At which pressure does the density of Al4GaIn3O12 (R3) reach 6.236 g/cm³, within 0.030 g/cm³? We answer this with PBEsol calculations in VASP 6.6.1. No setting other than 0, 5, 10 and 20 GPa can be sampled.

At 0 GPa, the initial calculation yields 5.943 g/cm³. 5 GPa is chosen next because the value is too low and pressure raises the density. This run gives 6.095 g/cm³. Linear estimation from the two latest runs gives about 9.6 GPa. The nearest available setting is 10 GPa, which returns 6.237 g/cm³. The result is close enough to the target of 6.236 g/cm³, so no further runs are needed.

The table below summarizes every run in chronological order.

| pressure (GPa) | density (g/cm³) |
|---|---|
| 0 | 5.943 |
| 5 | 6.095 |
| 10 | 6.237 |